## Searching among crystals of space group Imm2 that contain sulfur for a prescribed minimum direct gap

Which of 12 crystals of space group Imm2 that contain sulfur has a minimum direct gap of 2.9 eV, within 0.1 eV, is examined here with r2SCAN in the unnamed plane-wave code, the minimum direct gap being calculated for one candidate at a time.

As a starting point, the formation energy of each candidate, as determined in earlier calculations, is shown below.

```
candidate   formation energy (eV/atom)
ZnCdHgS3                         -0.67
Cd5Se4S                          -0.77
In2Se2S                          -0.70
Cd3SeS2                          -0.80
Zn5TeSe2S2                       -0.82
Ga2Se2S                          -0.74
Al2Se2S                          -1.09
Cu2GeTeS2                        -0.31
MgHg2S3                          -0.70
Cd5TeSe3S                        -0.72
MgZn4S5                          -1.12
Cd2HgSeS2                        -0.61
```

Earlier results for crystals of space group Imm2 that contain sulfur show that those with a higher formation energy mostly have a smaller minimum direct gap. This trend was used to guide the choice of candidates.

For Al2Se2S, the first crystal calculated, the minimum direct gap comes out as 2.7 eV.

This result is too low, so a crystal with a lower formation energy is taken next: MgZn4S5, with a formation energy of -1.12 eV/atom. It gives 2.9 eV.

This crystal is therefore the one that was sought, and the search was concluded after two runs.